Goal: find the share of Sc replaced by Zr at which the density of ScRuP (P-62m) reaches 6.679 g/cm³, within 0.100 g/cm³. Calculations with MACE-MPA-0 in MACE are used to answer this. We can run at 0, 33.3, 66.7 and 100 %, with nothing in between.

At 66.7 %, the first calculation returns 7.519 g/cm³. That is too high, and one run does not show which way to move, so a second run goes at 33.3 %. It gives 7.002 g/cm³.

A straight line through the last two runs reaches the target near 12 %. The nearest available setting is 0 %, which gives 6.491 g/cm³. No setting meets the tolerance. 0 % and 33.3 % are neighbours and bracket 6.679 g/cm³, yet both miss. The nearer one is 0 %, with 6.491 g/cm³. Linear interpolation puts the target at roughly 12 %.